**Finding the biaxial strain in the (0001) plane that gives Hf2SN2 (P6_3/mmc) the wanted minimum direct gap**

At which biaxial strain in the (0001) plane does the minimum direct gap of Hf2SN2 (P6_3/mmc) reach 2.5 eV, within 0.1 eV? To answer this, we ran RPBE calculations in Quantum ESPRESSO 7.5. For the structures, we relied on a prior relaxation with PBEsol. The available runs cover -4.5, -3, -1.5 and 0 %, and nothing in between or beyond.

The search begins at 0 %, with a result of 2.1 eV. At the end of the range, the first run gave a value that is too low. That leaves settings on one side only. Next is -1.5 %, which gives 2.2 eV. Since the last step helped but not enough, we push on to -4.5 %, which gives 2.5 eV. It is within the tolerance, so the search is done after three runs.